A series of r2SCAN calculations in VASP 6.6.1 was undertaken to establish the pressure at which the lattice parameter a of RuSi (CsCl type) lies within 0.01 Å of 2.88 Å. Only the settings 0, 3, 6 and 12 GPa are open to calculation in the present work.

The initial run was made at 3 GPa and produced 2.91 Å.

The value obtained so far is too high. Since pressure usually shortens the lattice parameters, the next run was made at 12 GPa, which gives 2.88 Å. The result is within the tolerance, so no further runs are required.